The search covers 8 crystals of four elements and seeks a shear modulus of 63.65 GPa, within 2.00 GPa, using SevenNet-l3i5 in SevenNet for one candidate after another.

Earlier calculations provide the mean nearest-neighbour distance of every candidate. The table shows these values.

```
candidate   structure  mean nearest-neighbour distance (Å)
Zn4TeSeS2        P3m1                               2.4216
La2FeSiO6         P-1                               1.9646
Sr4ScNbO8        C2/m                               2.1583
Na3Co3GeO8       P2/m                               2.0096
AlInCu2O4       P-31m                               1.9143
Ge2BiSbTe5         P1                               2.8502
AlGaCu2O4       P-31m                               1.8980
Zr2HfSiO8        P2/m                               1.9734
```

In earlier results for crystals of four elements, the shear modulus is mostly lower when the mean nearest-neighbour distance is larger. The candidates are chosen with this in mind.

1. Starting with Zr2HfSiO8, the search obtains 88.17 GPa.
2. Since the value lies above the target, the search picks Zn4TeSeS2, whose mean nearest-neighbour distance of 2.4216 Å is larger. It gives 18.34 GPa.
3. A straight line through the last two results puts the target at a mean nearest-neighbour distance of about 2.1308 Å. Among the remaining candidates, Sr4ScNbO8 comes nearest (2.1583 Å) and gives 63.70 GPa.

The crystal therefore fits the target, which ends the search.